### Picking out one of the crystals that contain zirconium by its band gap

Here we search 9 crystals that contain zirconium for one whose band gap comes to 1.61 eV within 0.10 eV. Calculations with PBEsol in SIESTA are run for one candidate at a time. For each candidate, the formation energy is known from previous calculations. These values are collected here.

| candidate | structure | formation energy (eV/atom) |
|---|---|---|
| Zr2TiO6 | P-3m1 | −3.4671 |
| Zr3Si3N8 | Pm | −1.4109 |
| Zr2V2C3N | R-3m | −0.8607 |
| ZrTi3Si8 | Pmm2 | −0.7060 |
| Zr2Hf2C3N | R-3m | −1.3381 |
| ZrAgGe2 | P4/nmm | −0.4680 |
| Zr3Ta2CN4 | I4/mmm | −1.5772 |
| La2MgZrO6 | P2_1/c | −3.4863 |
| Ca2ZrHfO6 | P4/mmm | −3.3781 |

To choose among the candidates, we relied on a trend seen in earlier results for crystals that contain zirconium: a higher formation energy mostly goes with a smaller band gap.

The calculation for La2MgZrO6, the first candidate, gives 4.22 eV.

Since we are above the target, we look for a higher formation energy. For Zr3Si3N8 it is −1.4109 eV/atom, and the result is 1.86 eV.

A straight line through the last two results puts the target at a formation energy of about −1.1910 eV/atom. Of the candidates left, Zr2Hf2C3N comes nearest, with −1.3381 eV/atom, and it gives 0.00 eV.

After three runs, the search ends without a match. The results so far and the rule that guided the search indicate that the crystal we want should have a formation energy between −1.4109 eV/atom and −1.3381 eV/atom. None of the candidates left untried falls in that range, however. The closest result came from Zr3Si3N8, at 1.86 eV.